The question is at what thickness of a film with (110) faces the minimum direct gap of GaSb (zinc blende) reaches 0.49 eV, to within 0.05 eV. It is answered by calculations with PBE in VASP 6.6.1. Only 4.4, 8.8, 13.2 and 17.6 Å are on offer as run settings.

At 17.6 Å the calculation returns 0.37 eV. Value too low on the first run, at the limit of the range. With only one side left to try, 8.8 Å is the obvious next step. It returns 0.83 eV. Since the results at 8.8 Å and 17.6 Å bracket the target, we try 13.2 Å, which lies between them, and get 0.52 eV. That is within the tolerance of the target, so the search stops here after three runs.

Full list of runs, earliest at the top:

```
thickness (Å),minimum direct gap (eV)
17.6,0.37
8.8,0.83
13.2,0.52
```